# Locating the share of Ta replaced by Nb at which Ta3N5 (Cmcm) reached the desired lattice parameter b

Calculations with PBEsol in Quantum ESPRESSO 7.5 were made to find at which share of Ta replaced by Nb the lattice parameter b of Ta3N5 (Cmcm) would come to 10.2295 Å, with a tolerance of 0.0008 Å. Calculations could be performed at 0, 33.3, 66.7, 83.3 and 100 %, and at these settings alone.

The first run, at 66.7 %, gave 10.2217 Å. As the result lay below the target and the direction was not yet known, a second run was made at 100 %. This gave 10.2301 Å. This lay within the tolerance of the target, and the search ended there after two runs.